We want to find the strain along [0001] under uniaxial stress at which SiC (R3m) has a minimum direct gap of 2.988 eV, give or take 0.004 eV. To find it, we run PBEsol in the unnamed code. We can only run the calculation at a fixed set of settings, namely 0, +1.5, +3 and +4.5 %.

At +3 %, the first calculation comes out at 3.034 eV. That's too high, but one run doesn't tell us which way to go, so we try +4.5 % next. It gives 2.991 eV. Since this is within the tolerance of the target value, there is no need for another run.